### Searching crystals with the wurtzite structure for a given elastic constant C13

This section searches 12 crystals with the wurtzite structure for an elastic constant C13 of 33.76 GPa, with a tolerance of 3.00 GPa. We compute the elastic constant C13 of one candidate after another with r2SCAN in the unnamed plane-wave code.

Earlier calculations give the formation energy of each candidate, as the following table lists.

```
candidate	formation energy (eV/atom)
CdO	-1.177
MgO	-2.858
AlAs	-0.628
AlP	-0.744
TaN	-0.902
SiGe	0.028
CdSe	-0.764
InN	-0.098
CdS	-0.828
AlN	-1.634
CdTe	-0.565
ZnS	-0.995
```

The choice of the next candidate follows a trend seen in earlier results for crystals with the wurtzite structure: a higher formation energy mostly comes with a lower elastic constant C13. We begin with CdTe, which gives 26.70 GPa. We are below the target and move to AlAs, whose formation energy of -0.628 eV/atom is lower. This gives 34.76 GPa. Here the result agrees with the target of 33.76 GPa, which identifies this crystal as the one sought.